The question is which biaxial strain in the (0001) plane brings the volume per atom of Fe3Ni4Pt (R-3m) to 11.46 Å³, within 0.02 Å³. Calculations with EAM in LAMMPS answer it. The set of possible settings is limited to 0, +0.75, +1.5 and +2.25 %.

Starting at 0 % yields 11.28 Å³.

So far the result is too low. Since stretching a crystal usually gives it more volume, the next setting is +1.5 %. It gave 11.51 Å³.

The target lies between the results at 0 % and +1.5 %. The next run is at +0.75 %, between the two. It gives 11.40 Å³.

The results for +0.75 % and +1.5 % straddle 11.46 Å³. These settings are neighbours. Neither result is close enough. +1.5 % gives the nearest value, 11.51 Å³. A straight line between the two results meets the target near +1.16 %.

All runs appear below in the order in which they were made.

```
strain (%)  volume per atom (Å³)
0                          11.28
1.5                        11.51
0.75                       11.40
```